This search uses PBEsol in GPAW to calculate the change in volume per atom of 10 fluorine-doped crystals, one at a time, until one comes to 3.013 % within 0.200 %. From previous calculations, the distance to the site's neighbours of every candidate is known. The table lists them.

```
candidate,crystal structure,defect,mean distance to neighbours (Å)
Zn2Sn3O8,P6_3mc,"F-doped, cell of 26 atoms",2.23
CdO,rock salt,"F-doped, cell of 32 atoms",2.43
HfSnO4,Cmmm,"F-doped, cell of 24 atoms",2.25
SnSiO4,Cmmm,"F-doped, cell of 24 atoms",1.76
La2O3,P-3m1,"F-doped, cell of 30 atoms",2.48
PbTiO3,P4mm,"F-doped, cell of 30 atoms",2.10
Rb4HCl3,P4/mmm,"F-doped, cell of 32 atoms",3.01
Ge3SnO8,Cmmm,"F-doped, cell of 24 atoms",2.11
Mg3Zn5O8,Pm,"F-doped, cell of 32 atoms",2.17
Cd2SeS,R3m,"F-doped, cell of 28 atoms",2.67
```

Earlier results for fluorine-doped crystals show that those with a larger distance to the site's neighbours mostly have a smaller change in volume per atom, which helps guide the choice.

The first candidate is F-doped Rb4HCl3, with a change in volume per atom of −2.792 %.

Too low, so the next pick has a smaller distance to the site's neighbours. That is F-doped PbTiO3, at 2.10 Å, and it comes out at −1.701 %.

Below target. Next is F-doped SnSiO4, chosen for its smaller distance to the site's neighbours (1.76 Å), and it gives 3.095 %.

The candidate F-doped SnSiO4 meets the target with 3.095 %, after three runs.